We seek the biaxial strain in the (100) plane at which BaCaSb4 (Pm) has a density of 6.17 g/cm³, within 0.01 g/cm³. The calculations use PET-OMAD-S in UPET. The available settings are -3, -2, -1 and 0 %. No others can be used.

At 0 %, the first run yields 5.98 g/cm³. The value so far is too low. We know that stretching a crystal usually lowers its density. The next setting is therefore -1 %. It gives 6.04 g/cm³. A straight line through the last two runs reaches the target at about -3.2 %. The nearest available setting is -3 %. It gives 6.17 g/cm³. The result is close enough to 6.17 g/cm³. No further run is needed.